# Solution: the strain along [0001] under uniaxial stress needed for a given volume per atom of Ta2GaC (P6_3/mmc)

Problem: find the strain along [0001] under uniaxial stress for which the volume per atom of Ta2GaC (P6_3/mmc) is 14.335 Å³, within 0.004 Å³. Method: calculations with PBE, carried out in Quantum ESPRESSO. Runs are possible at -1, -0.5, 0, +0.5 and +1 % and at no other setting.

The first run, at 0 %, gives 14.378 Å³.
It is known that stretching a crystal usually gives it more volume. Since the value so far is too high, this points the search toward −1 %, and that setting gives 14.337 Å³.
The run at −1 % gives 14.337 Å³, within the allowed range around 14.335 Å³. So the answer is −1 %, found in two runs.